**Locating a target density among crystals that contain vanadium**

The search is for a crystal among 15 crystals that contain vanadium whose density is 3.824 g/cm³, within 0.300 g/cm³. Candidates are calculated one at a time with PBE in CP2K.

The candidates and their known mean atomic masses are as follows.

```
candidate           mean atomic mass (u)
MgV2O6 (C2/m)                         25
TiNbV2S8 (Cmm2)                       42
HfVMn (Imma)                          95
VSiC2 (P6_3mc)                        26
TaVCN (P3m1)                          64
TiVMn (Imma)                          51
LaYV2O8 (I-4m2)                       38
VWO5 (I4mm)                           45
Nb4VN5 (R-3m)                         49
Ta2VSi6 (C222)                        65
ZrVSi2 (R-3m)                         50
VCoGe (P6_3/mmc)                      61
Ta3V3GaGe (R3)                       105
VCo2NiSi2 (P2_1/m)                    47
VAl4HgSe8 (F-43m)                     71
```

For crystals that contain vanadium, previous results indicate that the density is mostly higher where the mean atomic mass is higher. The search uses this to select candidates.

The calculation for the first candidate, MgV2O6, yields 2.966 g/cm³.

To raise the value, a crystal with a higher mean atomic mass is needed. LaYV2O8, with 38 u, gives 4.342 g/cm³.

The last two results, joined by a straight line, point to a mean atomic mass of about 33 u. The next candidate is VSiC2, whose mean atomic mass of 26 u comes closest, and it gives 3.861 g/cm³.

With this result the search is complete after three runs, and this crystal is the one sought.